**Setting the mean nearest-neighbour distance of W3MoSe8 (Imm2) through the choice of biaxial strain in the (010) plane**

We seek the biaxial strain in the (010) plane at which the mean nearest-neighbour distance of W3MoSe8 (Imm2) reaches 2.5164 Å within 0.0010 Å, using calculations with PET-OMat-S+D3(BJ) in UPET. Runs exist for -4.5, -3, -1.5 and 0 % and for no other setting.

Starting at 0 %, the result is 2.5324 Å. The value so far is too high. Since stretching a crystal usually moves its atoms apart, the next setting is -1.5 %, which gives 2.5243 Å. From a straight line through the last two results, the target lies at about -3.0 %. We run at -3 %, the nearest setting available, and obtain 2.5166 Å. The target is met at -3 %, with 2.5166 Å, after three runs.